Calculations with PBE+D3(BJ) in VASP were used to establish at which share of Mo replaced by Nb the density of Mo4Te3Se2S3 (Pm) comes to 6.871 g/cm³, with a tolerance of 0.020 g/cm³. The runs are restricted to the settings 0, 25, 50, 75 and 100 %.

The search was started at 75 %, where a value of 6.585 g/cm³ was obtained. The value falls short of the target, and with a single point the direction of change is unknown. A second calculation at 50 % gave 6.692 g/cm³. Joining the last two results by a straight line puts the target at roughly 8 %. At 0 %, the nearest available setting, the result was 6.874 g/cm³. The target of 6.871 g/cm³ is thereby met within the tolerance, and the search was stopped.